Adjustment of share of Cl replaced by Br to obtain a given band gap in Cs2AgAuCl6 (I4/mmm)

The search described here concerns the share of Cl replaced by Br at which the band gap of Cs2AgAuCl6 (I4/mmm) attains 0.404 eV, allowing a deviation of 0.005 eV. It relies on calculations with PBEsol, run in VASP. Only the settings 0, 33.3, 50, 83.3 and 100 % are accessible to calculation.

The starting point is 33.3 %, which gives 0.460 eV.

As the value is too high and the direction of change is not yet known, a second run at 0 % is performed, with a result of 0.492 eV.

The previous run departed further from the target. The search accordingly continues at 50 %, in the opposite direction, and returns 0.435 eV.

A straight line fitted to the last two values meets the target at approximately 77 %. The run at 83.3 %, the setting closest to this estimate, returns 0.424 eV.

The last run approached the target but did not reach it. Continuing in the same direction, a calculation at 100 % returns 0.401 eV.

The result is therefore close enough to the target of 0.404 eV, and the search ends after five runs.